Among 10 films with (110) faces, which reaches an ionisation energy of 4.50 eV to within 0.07 eV? GPAW 26.7.0 calculations with PBE, one candidate at a time, will tell.

Table: band gap of each candidate, from earlier calculations.

```
candidate       crystal structure                             film  band gap (eV)
ZnTe(110)                       –           9 Å, Te at the surface          1.744
Zn3TeSe2(110)                   –          12 Å, Te at the surface          1.351
NaCl(110)               rock salt                           12.1 Å          4.311
SiGe(110)             zinc blende                 15.9 Å, H-capped          0.918
BaTe(110)               rock salt                           22.6 Å          1.310
CaV2O6(110)                  C2/m                           13.8 Å          2.490
In2AsP(110)                     –            9 Å, P at the surface          0.818
GeSnH(110)                      –  9 Å, H-capped, H at the surface          0.571
In2Se3(110)                  Imm2                           11.6 Å          1.249
Cs2TlFeF6(110)              Fm-3m                            6.6 Å          1.573
```

The band gap serves as a guide here, since earlier results for films with (110) faces show that a larger band gap mostly comes with a higher ionisation energy.

We start with Cs2TlFeF6(110) and obtain 5.40 eV.

Above the target. Next is GeSnH(110), whose band gap is smaller at 0.571 eV, with a result of 4.53 eV.

This crystal matches the target value 4.50 eV, so the search stops after two runs.